## Tuning the Fermi velocity of HfN (rock salt) by biaxial strain in the (001) plane

This search determines the biaxial strain in the (001) plane that brings the Fermi velocity of HfN (rock salt) to 10.296 ×10⁵ m/s, within 0.020 ×10⁵ m/s. Calculations use PBE and are performed in the unnamed code. Runs are available only at the following settings: 0, +0.75, +1.5 and +2.25 %.

First run: setting 0 %, result 10.583 ×10⁵ m/s. The initial run, at the outermost available setting, gave a value that is too high. One side of the range is left. +0.75 % is tried next and yields 10.436 ×10⁵ m/s. The last two results, joined by a straight line, put the target near +1.46 %. The run is made at +1.5 %, the closest available setting, and gives 10.297 ×10⁵ m/s. This value lies within the tolerance around the target of 10.296 ×10⁵ m/s, so the search stops here.